# Biaxial strain in the (001) plane required for a target density in CaMoO3 (Cmcm)

Search over biaxial strain in the (001) plane for CaMoO3 (Cmcm). Goal: density 5.930 g/cm³ ± 0.020 g/cm³. Each run uses PBEsol in VASP 6.6.1. Runs are available only at -4.5, -3, -1.5 and 0 %.

The first run, at 0 %, gives 5.524 g/cm³. Stretching a crystal usually lowers its density. With the value too low, the next run uses −3 % and gives 5.791 g/cm³. A straight line through the last two runs reaches the target at about −4.6 %. The nearest available setting, −4.5 %, gives 5.926 g/cm³. The target was 5.930 g/cm³. This result is within tolerance, and the search stops here.